## ZnSnO3 (R3c): the biaxial strain in the (11-20) plane required for a given band gap

Calculations with r2SCAN in VASP 6.6.1 were used to find the biaxial strain in the (11-20) plane at which ZnSnO3 (R3c) has a band gap of 1.88 eV, within 0.01 eV. The answer has to be looked for among -0.75, 0, +0.75 and +1.5 %, since runs are possible at these settings only.

At 0 %, the first run gave 1.96 eV.
Too high a value was obtained, and one run does not show which way to go. A second run at +1.5 % gave 1.78 eV.
A linear estimate from the last two runs puts the target at about +0.67 %, so the nearest setting available, +0.75 %, was used next. It gave 1.88 eV.
With this result the target of 1.88 eV is reached within the tolerance, and the search was ended after three runs.